Problem: at which strain along [1-100] under uniaxial stress does the volume per atom of VWS4 (P-6m2) reach 16.82 Å³, to within 0.01 Å³? This is answered by calculations with PBE+D3(BJ) in VASP. Only -1, -0.5, 0, +0.5 and +1 % may be used as settings for the runs.

At -0.5 % the result is 16.87 Å³. At present the value is too high. It is known that stretching a crystal usually gives it more volume, so the search moves to -1 %. This gives 16.82 Å³. That lies within the tolerance, and the search is complete after two runs.